The aim is to find the biaxial strain in its plane at which the minimum optical phonon frequency of WS2 (single layer) reaches 296.12 cm⁻¹, within 0.40 cm⁻¹. This is determined with PBEsol calculations in GPAW 26.7.0. Runs are available at -2, -1, 0, +1 and +2 % and at no intermediate or further settings.

A first run at 0 % results in 294.99 cm⁻¹.
The value is below the target, and the direction of change is not yet known, so a second run is done at +1 %, giving 292.48 cm⁻¹.
Going the other way, to -2 %, gives 298.81 cm⁻¹, because the previous step moved away from the target.
Drawing a straight line through the last two points puts the target near -0.7 %. The run at -1 %, the nearest available setting, gives 297.08 cm⁻¹.
Since -1 % and 0 % are neighbours and their results bracket 296.12 cm⁻¹ without either falling within the tolerance, no setting satisfies the search. The nearest result, 297.08 cm⁻¹, belongs to -1 %. By linear interpolation the target would be reached at about -0.5 %.